PBEsol calculations in VASP 6.6.1 are used to find at which biaxial strain in the (001) plane the strain normal to the plane of ScInN2 (P-4m2) equals 1.4 %, within 0.1 %. The accessible settings are limited to -1, -0.5, +0.5 and +1 %, and no intermediate values can be run.

The first run, at +1 %, gives -1.5 %. Physically, a crystal that is stretched in a plane usually gets thinner across it. The value so far being too low, the next run uses -0.5 % and produces 0.7 %. Next, a linear estimate through the last two runs gives about -0.98 %, so the run is made at -1 %, the nearest available. It gives 1.4 %. This is within the tolerance of the target, and the search ends.

In order of execution, the runs discussed so far are summarized below.

```
strain (%)  normal strain (%)
1                        -1.5
-0.5                      0.7
-1                        1.4
```